Among 11 crystals of two elements, we look for one with a band gap of 2.55 eV, to within 0.20 eV. Each candidate is calculated in turn, with MVS in VASP. For the structures, we relied on a prior relaxation with r2SCAN+D3(BJ). Each candidate's mean atomic mass is known in advance, and the table lists it.

```
candidate,mean atomic mass (u)
BeSe (wurtzite),44.0
BeSe (P-3m1),44.0
H5C7 (P2_1),7.4
BeSe (NiAs type),44.0
SnO (P4/nmm),67.4
BeSe (zinc blende),44.0
TiS2 (CdI2 type),37.3
HC (Pbca),6.5
CO2 (Pnma),14.7
CS2 (Pnma),25.4
Se2C (Pnma),56.7
```

The choice is guided by earlier results for crystals of two elements, in which those with a higher mean atomic mass mostly have a smaller band gap.

The first candidate, BeSe (wurtzite), comes out at 3.96 eV. Too high, so we move to a higher mean atomic mass and try Se2C (56.7 u), which gives 2.57 eV. That is within the tolerance, so the search is over.